The question addressed here is the share of Cd replaced by Zn needed for the density of Cd4Te2SeS (Cm) to reach 5.618 g/cm³ within 0.010 g/cm³. It is answered by Stillinger-Weber calculations run in LAMMPS 22 Jul 2025. Calculations are available only at 0, 12.5, 50, 87.5 and 100 %.

The first run, at 87.5 %, gives 5.318 g/cm³. The value falls short of the target, but one run alone does not reveal the direction to go. A second run at 50 % gives 5.501 g/cm³. A linear estimate from the last two runs places the target near 26 %. The closest setting that can be used is 12.5 %, and it yields 5.624 g/cm³. The value falls within the tolerance, which ends the search after three runs.

Every run mentioned above appears in the following table, ordered as the runs were carried out.

| share replaced (%) | density (g/cm³) |
|---|---|
| 87.5 | 5.318 |
| 50 | 5.501 |
| 12.5 | 5.624 |